Which strain along [0001] under uniaxial stress brings the mean nearest-neighbour distance of MgAl2GeC (P3m1) to a set value?

At which strain along [0001] under uniaxial stress does the mean nearest-neighbour distance of MgAl2GeC (P3m1) reach 2.2682 Å, within 0.0010 Å? You answer this with r2SCAN calculations in VASP. For this task, you pick your runs from -2.4, -1.2, 0, +1.2 and +2.4 % and from nothing else.

A first calculation at −1.2 % gives 2.2711 Å. So far the result is too high. We know that stretching a crystal usually moves its atoms apart. This tells us which side to search, and the next run uses −2.4 %, which gives 2.2660 Å. None of the available settings works. The results for −2.4 % and −1.2 % enclose the target of 2.2682 Å, and both lie outside the tolerance. Of the two, −2.4 % comes closest with 2.2660 Å. A linear estimate places the target at about −1.9 %.